Calculations with PBE in FLEUR are used to find, among 16 crystals that contain oxygen, a crystal with a band gap of 1.383 eV, within 0.200 eV. The candidates are treated one at a time. The crystal structures used in these calculations had previously been relaxed with PBEsol.

For all candidates, the mean atomic mass is known in advance and is given below.

```
candidate         structure  mean atomic mass (u)
Cu7AgO4                P2/m                    51
SrSnCO                 P3m1                    59
NaSbSeO                 R3m                    60
ScGa2InO6             P-3m1                    40
Mg3TeO6                 R-3                    30
YTaO4                  Cmmm                    56
MgSiO3                  R-3                    20
Zr3HfO8              P4/mmm                    48
CaZrO3                 P4mm                    36
TiGeO4                 Cmmm                    31
NbAlO4                I-4m2                    31
YCuSO                   R3m                    50
ScAlO3                 C2/m                    24
BaTaO3     cubic perovskite                    73
KBiO3      cubic perovskite                    59
MgO                P4_2/mnm                    20
```

Earlier results for crystals that contain oxygen show that those with a higher mean atomic mass mostly have a smaller band gap. This tendency guides the choice of candidates here.

1. Starting with NbAlO4, the calculated band gap is 1.799 eV.
2. The result is above the target, which points to a crystal with a higher mean atomic mass. For ScGa2InO6, with a mean atomic mass of 40 u, the value obtained is 2.205 eV.
3. This departs from the rule of thumb: the result for ScGa2InO6 lies further from the target, so factors other than the mean atomic mass must also play a part. Since the result exceeds the target, the next candidate is chosen with a higher mean atomic mass. This is Zr3HfO8, with a mean atomic mass of 48 u, and its calculation yields 3.374 eV.
4. With Zr3HfO8, the result diverged from the target in spite of the rule of thumb, which suggests that more than the mean atomic mass is involved. To lower the result, a candidate with a higher mean atomic mass is selected, namely BaTaO3 (73 u). It yields 0.000 eV.
5. Drawing a straight line through the two most recent results, the target corresponds to a mean atomic mass of roughly 63 u. Among the candidates left, NaSbSeO, with 60 u, lies closest, and its calculation gives 1.325 eV.

This crystal is therefore the one that was sought, and the search ends after five runs.